This record addresses the following question: at which strain along [010] under uniaxial stress does the minimum direct gap of MgCd2SnO4 (Amm2) reach 0.94 eV, within 0.01 eV? The answer is determined by calculations with r2SCAN+D3(BJ) in GPAW. Calculations are available only at the following settings: -2, -1, 0, +1 and +2 %.

The first run, at -2 %, gives 0.79 eV. A value that is too low at the outermost setting leaves only one direction open. This was the outcome of the first run, and the search continued with -1 %, which gave 0.82 eV. A linear estimate from the last two results places the target near +3.0 %. The closest setting, +2 %, gives 0.94 eV. The result is close enough to 0.94 eV, so no further runs are needed. The search took three runs.